## Search over strain along [110] under uniaxial stress for a set Fermi velocity of NbRu (P4/mmm)

Search for the strain along [110] under uniaxial stress that brings the Fermi velocity of NbRu (P4/mmm) to 4.97 ×10⁵ m/s, within 0.01 ×10⁵ m/s, using r2SCAN calculations in Quantum ESPRESSO. All crystal structures had first been relaxed with PBEsol. We are restricted to -2.4, -1.2, 0, +1.2 and +2.4 %. Any other setting cannot be run.

First run at 0 %: 4.99 ×10⁵ m/s.

That is above the target. With only one point the direction is unclear, so a second run at −1.2 %, giving 5.03 ×10⁵ m/s.

Reversed direction after a step the wrong way. The run at +1.2 % gives 4.93 ×10⁵ m/s.

Neither 0 % nor +1.2 % is within tolerance, though the target (4.97 ×10⁵ m/s) lies between their results and the two are neighbouring settings. The closer of the two is 0 %, with 4.99 ×10⁵ m/s. By straight-line interpolation the target would be reached near +0.4 %.